For In3Au2PdSn6 (Cm), we want a mean nearest-neighbour distance of 2.7938 Å (within 0.0010 Å) and ask which biaxial strain in the (100) plane gives it. Calculations with PET-OMAD-S in UPET were used to find out. Only the settings -1.5, -0.75, 0, +0.75 and +1.5 % were possible for the runs.

The run at 0 % comes out at 2.7986 Å. Our current value is too high. From physics we expect that stretching a crystal usually moves its atoms apart. Following that, we chose -1.5 %, and it gave 2.7874 Å. A straight line through the last two runs reaches the target at about -0.64 %. The nearest setting we can use is -0.75 %, and it gives 2.7931 Å. This meets the target of 2.7938 Å within the tolerance, which ends the search.